**Finding the strain along [0001] under uniaxial stress that gives W4MoN5 (P-6m2) the wanted density**

Using MACE-MPA-0 in MACE, we search for the strain along [0001] under uniaxial stress that gives W4MoN5 (P-6m2) a density of 15.26 g/cm³, within 0.01 g/cm³. Only the settings -1, -0.5, 0, +0.5 and +1 % were available for the calculations.

Starting with -0.5 %, we get 15.22 g/cm³. The value so far is too low. Since stretching a crystal usually lowers its density, the next setting should lie on the side that corrects this, so we try -1 %, which gives 15.26 g/cm³. That is close enough to the target of 15.26 g/cm³, and the search stops after two runs.